This section follows a search through 15 crystals of two elements for a maximum zone-centre phonon frequency without LO shift of 1642.64 cm⁻¹, with a tolerance of 20.00 cm⁻¹, where each candidate was calculated in turn with MACE-MPA-0 in MACE. The following table gives the known mean atomic mass of each candidate.

| candidate | structure | mean atomic mass (u) |
|---|---|---|
| Co2Te3 | R-3 | 100 |
| PtSb | NiAs type | 158 |
| Cu5Mo | R-3c | 69 |
| GaRu2 | P6_3/mmc | 91 |
| OsO2 | rutile | 74 |
| Ni3Ru4 | I4/mmm | 83 |
| PtMo | P4/mmm | 146 |
| YP | rock salt | 60 |
| Ta2Ga | P6_3/mmc | 144 |
| YC2 | I4/mmm | 38 |
| NiPd | NiAs type | 83 |
| Al7Pd3 | Im-3m | 51 |
| AsP4 | I4/mmm | 40 |
| ZrCu2 | Cmcm | 73 |
| Co3Pd | Cu3Au type | 71 |

The choice of candidates was guided by a trend seen earlier for crystals of two elements: where the mean atomic mass is higher, the maximum zone-centre phonon frequency without LO shift is mostly lower.

1. The first calculation, for PtMo, gives a maximum zone-centre phonon frequency without LO shift of 168.28 cm⁻¹.
2. Since the result lies below the target, the next candidate has a lower mean atomic mass. It is YC2, at 38 u, and it gives 1647.23 cm⁻¹.

This is the crystal that was sought, and the search ends here.